Search over pressure for a chosen minimum direct gap of AgGaS2 (I-42d)

At which pressure does the minimum direct gap of AgGaS2 (I-42d) come to 1.139 eV, within 0.009 eV? This was answered with LDA calculations in SIESTA. Runs were possible only at 0, 1, 2 and 4 GPa.

The first run, at 2 GPa, gave 1.180 eV. One run above the target left the direction open, so the next was made at 0 GPa. It gave 1.082 eV. From a straight line through the last two points, the target lay at about 1.2 GPa. A run at the nearest available setting, 1 GPa, returned 1.133 eV. The tolerance was met at this point, and the search for 1.139 eV was complete.